**Setting the band gap of GeS (single layer) by way of the biaxial strain in its plane**

We look for the biaxial strain in its plane that brings the band gap of GeS (single layer) to 2.85 eV (tolerance 0.02 eV), calculating with GLLB-SC in GPAW 26.7.0. The crystal structures were relaxed beforehand with r2SCAN. Calculations can be done at -2.4, -1.2, 0, +1.2 and +2.4 % and at no other setting.

The search begins at 0 %, with a result of 2.96 eV.

That is too high. One run alone does not tell which way to go, so the next is at -2.4 %. It gives 2.75 eV.

Going by a straight line through the last two results, the target should be near -1.3 %. At -1.2 %, the nearest setting, we get 2.86 eV.

The search ends at -1.2 %, where 2.86 eV is close enough to 2.85 eV.